The volume per atom of WSiGe (Cm) depends on the strain along [010] under uniaxial stress, and the task is to find the setting at which it equals 14.091 Å³ within 0.010 Å³. All calculations use LDA in GPAW 26.7.0. Only the settings 0, +1, +2 and +3 % are available for the runs.

The search begins at 0 %, where the result is 13.890 Å³.

Stretching a crystal usually gives it more volume, as is known from physics. With the current value too low, this fixes the side on which the next setting lies, and +2 % was therefore run. Its result was 14.086 Å³.

With this result the target of 14.091 Å³ is met within the tolerance, and the search ends.